# Search among crystals of space group P-62m for a given Debye temperature

The question is which of 12 crystals of space group P-62m has a Debye temperature of 191 K, within 10 K. The Debye temperature is calculated with MACE-MPA-0 in MACE, one candidate after the other.

For all candidates, the mean atomic mass is known in advance:

| candidate | mean atomic mass (u) |
|---|---|
| TiNbGe | 71.13 |
| Pd6SiGe2 | 90.21 |
| Ti3Co3Si2Ge | 49.91 |
| ScAgSi | 60.30 |
| TiVGe | 57.15 |
| TiTaGe | 100.48 |
| LaInAu | 150.23 |
| NiRu2 | 86.94 |
| TiNiSi | 44.88 |
| LaInPd | 120.05 |
| CoMoGe | 75.84 |
| Pd6Si2Ge | 85.26 |

Earlier results for crystals of space group P-62m show that those with a higher mean atomic mass mostly have a lower Debye temperature. This guides the choice.

1. The first candidate is LaInPd. Its Debye temperature comes out as 211 K.
2. This is too high. So a crystal with a higher mean atomic mass is next: LaInAu, with 150.23 u. It gives 192 K.

This crystal is the match. The search took two runs.